Calculations with PET-OMat-S in UPET determine at which biaxial strain in the (001) plane the volume per atom of RuSi (CsCl type) reaches 12.372 Å³, to within 0.030 Å³. Only the settings -1.6, -0.8, 0, +0.8 and +1.6 % can be computed.

A first calculation at 0 % returns 12.653 Å³. The value so far is too high. Since stretching a crystal usually gives it more volume, the next run uses -0.8 %, which gives 12.504 Å³. Drawing a straight line through the last two points puts the target near -1.51 %. At -1.6 %, the nearest available setting, the value is 12.361 Å³. This matches the target within the tolerance. The search ends here, after three runs.